## Finding the share of Te replaced by Se that gives ZnCu2GeTe4 (I-4) the wanted volume per atom

For ZnCu2GeTe4 (I-4), we search for the share of Te replaced by Se that gives a volume per atom of 27.0 Å³, with a tolerance of 0.3 Å³. The calculations use r2SCAN in the unnamed code. You can pick from 0, 25, 50, 75 and 100 %, and no other settings are possible for the runs.

We start at 25 % and get 25.8 Å³. Too low so far. To see which way the value moves, we try 0 % and get 27.2 Å³. This value is close enough to the target, and we stop after two runs. Between the runs, an interpolation puts exactly 27.0 Å³ at roughly 3.6 %.